Selection of a crystal by effective electron mass from crystals that contain oxygen

We screen 9 crystals that contain oxygen for an effective electron mass of 0.473 mₑ, within 0.010 mₑ, calculating one candidate after another with PBEsol in VASP 6.6.1. From earlier calculations, the candidates have the following minimum direct gaps.

```
candidate	structure	minimum direct gap (eV)
La2MgTiO6	R-3	3.32
HfSnPb3O7	I4mm	2.05
NaLaSn2O6	Amm2	2.18
ZrHfSn2O8	I-4	3.14
SnO2	C2	2.36
KLaSn2O6	I-42m	1.69
Cs2Ag2SiGeO6	C2	1.63
TiGe2SnO6	P4/mmm	1.91
MgTiO3	R3m	3.17
```

Earlier results for crystals that contain oxygen show that those with a larger minimum direct gap mostly have a larger effective electron mass, which guides the choice.

The first candidate is TiGe2SnO6, with an effective electron mass of 0.276 mₑ. Too low, so we move to a larger minimum direct gap: HfSnPb3O7, with 2.05 eV, gives 0.475 mₑ. This lies within tolerance, so this crystal is the one sought.